I wanted to find the share of Sr replaced by Ba at which the volume per atom of Sr2ZnS3 (Pnma) reaches 25.1 Å³, within 0.2 Å³, using PET-MAD-S 1.6+D3(BJ) calculations in UPET. The available settings are limited to 0, 12.5, 62.5, 87.5 and 100 %, and I have no runs at any other value.

Starting point: 0 %, result 23.2 Å³.

I started at the end of the available range and got a value that was too low. That leaves only the settings on one side, and I continued with 62.5 %, which gave 25.1 Å³. The result lies within the tolerance of the target, so no further runs are needed.